# TaAsF8 (Cmmm): determination of the pressure required for a specified lattice parameter a

The aim is to establish, by PET-OMat-S+D3(BJ) calculations in UPET 0.3.1, the pressure at which the lattice parameter a of TaAsF8 (Cmmm) equals 5.784 Å to within 0.010 Å. For this study, calculations are possible at 0, 0.5, 1, 1.5 and 2 GPa and at no other setting.

A first calculation at 0 GPa yields 5.966 Å. The value so far is too high. Since pressure usually shortens the lattice parameters, the next setting is 0.5 GPa, on the side this indicates. It gives 5.943 Å.

The change was in the right direction but insufficient, so we went on to 1.5 GPa, which gives 5.785 Å. That lies within tolerance, and no further runs are needed.